This search asks at which biaxial strain in the (100) plane the minimum direct gap of TiSi2GeO8 (Immm) reaches 2.125 eV, within 0.003 eV. r2SCAN calculations in VASP answer it. The data set contains runs at -2, -1, 0, +1 and +2 % only.

We start at -2 % and obtain 2.116 eV. The search opens at the extreme setting, and the result falls short of the target. Settings on one side are all that is left, and the next run, at 0 %, yields 2.143 eV. From a linear estimate through the last two points, the target lies near -1.3 %. We take -1 %, the nearest setting, and get 2.123 eV. With this result inside the tolerance, the search is complete.

All runs mentioned above appear in the table below, from first to last.

```json
[
  {"strain (%)": -2, "minimum direct gap (eV)": 2.116},
  {"strain (%)": 0, "minimum direct gap (eV)": 2.143},
  {"strain (%)": -1, "minimum direct gap (eV)": 2.123}
]
```